### Searching among crystals that contain silicon for a given formation energy

Our task is to find, among 10 crystals that contain silicon, a crystal whose formation energy equals 0.461 eV/atom within 0.040 eV/atom. Calculations with PBE in SIESTA 5.4.2 are carried out for one candidate at a time. For each candidate, the volume per atom has already been calculated. The table gives these values.

```
candidate           volume per atom (Å³)
CrSi2 (P6_422)                    11.950
Co2IrSi6 (I4/mmm)                 13.860
Ni3MoSi2Ge2 (Pm)                  13.858
PtIrSi2 (Pmn2_1)                  14.901
VNiSiGe (Pm)                      14.051
Si3GeSnC3 (Pm)                    15.722
SiGeSn2O8 (Cmm2)                  10.860
HfCoNiSi2 (F222)                  13.570
Ta2SiS (Amm2)                     16.753
Hf2Ti3SiCN3 (Imm2)                13.003
```

The choice is guided by a tendency seen in earlier results for crystals that contain silicon: a larger volume per atom mostly goes with a higher formation energy. The first candidate is CrSi2. Its formation energy comes out as -0.336 eV/atom. The result falls short of the target. We therefore turn to VNiSiGe, whose volume per atom is larger at 14.051 Å³, and obtain -0.179 eV/atom. This is too low, so a crystal with a larger volume per atom is taken next: Si3GeSnC3, with a volume per atom of 15.722 Å³. It gives 0.478 eV/atom. This meets the requirement, and the search is complete after three runs.